Goal: find the pressure at which the lattice parameter c of ScB2 (P6/mmm) reaches 3.3669 Å, within 0.0050 Å. Calculations with LDA in GPAW are used to answer this. Of all possible settings, only 0, 5, 10, 15 and 20 GPa can be used in a run.

Starting point 0 GPa yields 3.4508 Å.

Current result is too high, and pressure usually shortens the lattice parameters. That points to 10 GPa, which comes out at 3.3918 Å.

Drawing a straight line through the two latest results puts the target at about 14.2 GPa, so 15 GPa is used as the nearest available setting. Result: 3.3659 Å.

That is within tolerance, so the search stops here.